Calculations with PBEsol+U in VASP are used to identify which of 13 crystals of three elements reaches a density of 6.8 g/cm³, within 0.2 g/cm³, by taking the candidates one at a time.

The following table gives the known mean atomic mass of each candidate.

| candidate | mean atomic mass (u) |
|---|---|
| CuScO2 (P4/mmm) | 35.12 |
| ZnCdO2 (P4/mmm) | 52.45 |
| Ti3GeO8 (P2/m) | 28.69 |
| SrMnO3 (P6_3/mmc) | 38.11 |
| GeSn3O8 (P2/m) | 46.40 |
| Cd2TeS (P4/mmm) | 96.12 |
| TiSiO4 (I-4m2) | 23.32 |
| ZrTiS4 (P-4m2) | 44.56 |
| SrHfO3 (I4/mcm) | 62.82 |
| SiGeO4 (F-43m) | 27.45 |
| CaMoO3 (cubic perovskite) | 36.80 |
| SrMoO3 (cubic perovskite) | 46.31 |
| ZnSiAs2 (I-42d) | 60.83 |

The choice of candidates is guided by what earlier results show for crystals of three elements, namely that those with a higher mean atomic mass mostly have a higher density.

1. The search begins with SrHfO3, which yields 7.8 g/cm³.
2. Because the last value is too high, the next candidate should have a lower mean atomic mass. ZnCdO2, at 52.45 u, is chosen and yields 7.7 g/cm³.
3. Being above the target, the result points toward a lower mean atomic mass, so we calculate SrMnO3 (38.11 u) and find 5.1 g/cm³.
4. From the last two points, a straight line reaches the target at a mean atomic mass of about 47.49 u. We therefore calculate GeSn3O8, whose mean atomic mass of 46.40 u is closest, and obtain 6.7 g/cm³.

Because this result meets the target of 6.8 g/cm³ within the tolerance, this crystal is the one the search was after.